Biaxial strain in the (0001) plane and the mean nearest-neighbour distance of Al5Co2 (P6_3/mmc)

For Al5Co2 (P6_3/mmc), we look for the biaxial strain in the (0001) plane at which the mean nearest-neighbour distance equals 2.42 Å within a tolerance of 0.01 Å. The answer is found by running PET-OMAD-S calculations in UPET at several settings. The settings available for runs are -3, -1.5, 0, +1.5 and +3 %, and each run uses exactly one of them.

The search begins at 0 %, where the result is 2.37 Å.

The result up to here was too low. Given that stretching a crystal usually moves its atoms apart, the appropriate next setting was +1.5 %, and it gave 2.39 Å.

Drawing a straight line through the two most recent results puts the target at about +3.7 %. The closest setting that can be used is +3 %, which gives 2.41 Å.

With this the search was complete, since the result is within the tolerance.